The search covers 10 films with (100) faces that contain oxygen, of which one with a minimum direct gap of 4.025 eV, to within 0.100 eV, is required. Each candidate is calculated individually with HSE06 in the unnamed plane-wave code.

The candidates, together with their mean nearest-neighbour distances from earlier calculations, are listed below.

| candidate | crystal structure | film | mean nearest-neighbour distance (Å) |
|---|---|---|---|
| Ba2ZrO4(100) | I4/mmm | 4.2 Å | 2.18 |
| TeO2(100) | P2_12_12_1 | 8.6 Å | 1.86 |
| BiVO4(100) | I4_1/amd | 3.7 Å | 1.78 |
| SrO2(100) | Cmcm | 10.3 Å | 1.80 |
| ScZrTaO6(100) | P4_2nm | 7.2 Å | 1.95 |
| HfO2(100) | P2_1/c | 5.0 Å | 1.99 |
| Bi2SO2(100) | Pnnm | 3.8 Å | 2.23 |
| Ca2PtO4(100) | Pbam | 5.7 Å | 2.06 |
| LaZnPO(100) | P4/nmm | 6.0 Å | 2.32 |
| LaBiTeO2(100) | I4mm | 4.0 Å | 2.33 |

Earlier results for films with (100) faces that contain oxygen show that those with a larger mean nearest-neighbour distance mostly have a smaller minimum direct gap, and this guides the choice of candidates.

For Ba2ZrO4(100), the first candidate, the calculation yields 3.863 eV. This result is too low, so a crystal with a smaller mean nearest-neighbour distance is taken next: Ca2PtO4(100), with a mean nearest-neighbour distance of 2.06 Å. It gives 1.522 eV. The result for Ca2PtO4(100) has moved away from the target, contrary to the rule of thumb, which indicates that the mean nearest-neighbour distance is not the only factor involved. The search nonetheless continues. Since the value falls short of the target, the next candidate should have a smaller mean nearest-neighbour distance. The choice falls on BiVO4(100) (1.78 Å), which gives 4.706 eV. On a linear estimate, the target should be met at a mean nearest-neighbour distance near 1.84 Å. TeO2(100), with a mean nearest-neighbour distance of 1.86 Å, is the nearest of the remaining crystals and gives 3.788 eV. A straight line through the last two results places the target at a mean nearest-neighbour distance of about 1.84 Å. Of the remaining candidates, SrO2(100) comes closest, with 1.80 Å, and gives 3.997 eV. SrO2(100) meets the target with 3.997 eV.